Calculations with PET-MAD-S 1.6 in UPET 0.3.1 were used to find the strain along [111] under uniaxial stress giving TiH2 (fluorite) a uniaxial stress of −2.4 GPa, within 0.3 GPa. The set of settings was fixed in advance at -2.4, -1.2, +1.2 and +2.4 %, so runs could be made at these values only.

The run at −1.2 % came first and gave −1.2 GPa. The result up to this point was too high, and more stretching needs more tensile stress. The search therefore went on with −2.4 %, which gave −2.3 GPa. With this the target was reached within the tolerance. The search took two runs in total.